Calculations with PBE in FLEUR were run for SnBiSbTe4 (single layer) to find the biaxial strain in its plane giving a band gap of 0.46 eV, within 0.01 eV. The calculations started from crystal structures that had been relaxed with PBEsol. The available settings were -1.5, 0, +1.5 and +3 %, and no runs were made at other values.

At 0 %, the first calculation gave 0.68 eV.

The value was above the target. Since a single run gave no direction, we tried +3 % next, which gave 0.46 eV.

This met the requirement, and no further runs were made.